Which biaxial strain in the (010) plane gives Sc4InN5 (Immm) a density of 5.04 g/cm³, within 0.01 g/cm³? Calculations with PBE in GPAW will tell us. Our options for the calculation are -1.6, -0.8, 0, +0.8 and +1.6 %. Any answer has to be one of these.

At 0 %, the first calculation comes out at 5.15 g/cm³. With the value too high, and given that stretching a crystal usually lowers its density, the next setting to try is +0.8 %. It gives 5.10 g/cm³.

A linear estimate from the last two runs points to about +1.76 %. Taking the nearest available setting, +1.6 %, we get 5.04 g/cm³. Here the result is inside the tolerance, and the search is done after three runs.